Search over biaxial strain in the (100) plane for a target mean nearest-neighbour distance in Ta2WCN2 (Amm2)

Using PBE in the unnamed plane-wave code, we searched for the biaxial strain in the (100) plane that brings the mean nearest-neighbour distance of Ta2WCN2 (Amm2) to 2.2317 Å, with a tolerance of 0.0010 Å. The calculations could only be carried out at 0, +0.8, +1.6 and +2.4 %, so the answer has to be read from these settings.

We began at +0.8 % and obtained 2.2242 Å. Since stretching a crystal usually moves its atoms apart, and the value found so far was too low, the search shifted to +2.4 %, where the result was 2.2401 Å. The last two runs, joined by a straight line, point to about +1.55 %. At +1.6 %, the nearest setting we could use, the calculation gave 2.2321 Å. That is close enough to the target of 2.2317 Å, and no further runs were needed.

To close this part of the report, the table below sets out each run in the order in which it was made.

```
strain (%)  mean nearest-neighbour distance (Å)
0.8                                      2.2242
2.4                                      2.2401
1.6                                      2.2321
```